The question for BeO (wurtzite) is at which pressure its elastic constant C11 reaches 482.1 GPa, within 3.0 GPa. We answer it with PET-OMAD-S calculations in UPET. The choice is restricted to the settings we can actually run, which are 0, 3, 6 and 12 GPa.

First up is 0 GPa, giving 413.7 GPa. Run one was already at the end of the range, and the value was too low. That leaves one direction to go, so the next run used 6 GPa. Result: 450.6 GPa. The straight line through the two most recent runs hits the target around 11.1 GPa. At 12 GPa, the nearest available setting, we get 482.0 GPa. Close enough to the target of 482.1 GPa, so we are done after three runs.